Using G0W0@PBE in VASP 6.6.1, we calculate the band gap of AlF3 (ReO3 type) at several values of the biaxial strain in the (001) plane until it reaches 12.64 eV, within 0.03 eV. The calculations use crystal structures that had already been relaxed with another method, r2SCAN. Calculations are available only at -2, -1, 0, +1 and +2 %, so the answer has to be chosen from among these settings.

The search opens with a run at +1 %, which gives 12.27 eV. This is too low, and with a single run it is not clear which way to go, so a second run is made at 0 %. It gives 12.44 eV. The linear estimate from the last two runs is about -1.2 %, so the next run is at the nearest available setting, -1 %. It gives 12.55 eV. A straight line through the last two runs reaches the target at about -1.8 %. The nearest available setting is -2 %, which gives 12.64 eV. Since this lies within the tolerance of the target value, we stop here, having made four runs in total.